Finding the pressure that gives Zr2Hf3O10 (R-3m) a chosen volume per atom

This search asks which pressure gives Zr2Hf3O10 (R-3m) a volume per atom of 10.438 Å³, with a tolerance of 0.030 Å³. The answer comes from a series of calculations with SevenNet-0 in SevenNet. Only 0, 4, 8, 12 and 16 GPa are available as settings for the runs, and any answer must be chosen from among them.

We begin with a first run at 0 GPa, which gives 11.083 Å³. Because the current value is too high, we need to push it the other way. Here a basic physical fact helps: pressure lowers the volume per atom. Following it, we choose 8 GPa and obtain 10.731 Å³. A linear estimate from the last two runs points to roughly 14.7 GPa. The nearest setting we can use is 16 GPa, which gives 10.428 Å³. This is close enough to 10.438 Å³ to count as a match, so no further runs are needed. In total we made three runs.

All the runs from this walk-through are gathered in the next table, listed from first to last.

```
pressure (GPa)  volume per atom (Å³)
0                             11.083
8                             10.731
16                            10.428
```